## Locating the biaxial strain in the (0001) plane at which WMoSi2C4 (P3m1) attains a given volume per atom

This section reports on a search for the biaxial strain in the (0001) plane at which WMoSi2C4 (P3m1) attains a volume per atom of 11.38 Å³, with a tolerance of 0.01 Å³. All runs use PET-OMAD-S in UPET 0.3.1. The available settings are limited to -1, -0.5, 0, +0.5 and +1 %, and calculations at intermediate values are not possible.

The initial run was made at 0 % and produced 11.46 Å³. The value obtained so far is too high. Since stretching a crystal usually gives it more volume, the next run was made at −0.5 %, which gives 11.38 Å³. The result is within the tolerance, so no further runs are required.